Sought here is the biaxial strain in the (11-20) plane at which AlGa3In2N6 (P3m1) attains a strain normal to the plane of −1.09 %, within 0.10 %, as calculated with PET-MAD-S 1.6 in UPET. At present, runs can be set up at -1.6, -0.8, +0.8 and +1.6 % only.

The first run, at −1.6 %, gives 1.27 %. It is known that a crystal that is stretched in a plane usually gets thinner across it. As the current value is too high, the next setting is +0.8 %, and it gives −0.58 %. A straight line through the last two runs reaches the target at about +1.46 %. The nearest available setting is +1.6 %, which gives −1.10 %. The target of −1.09 % is met within the tolerance, and no further runs are needed.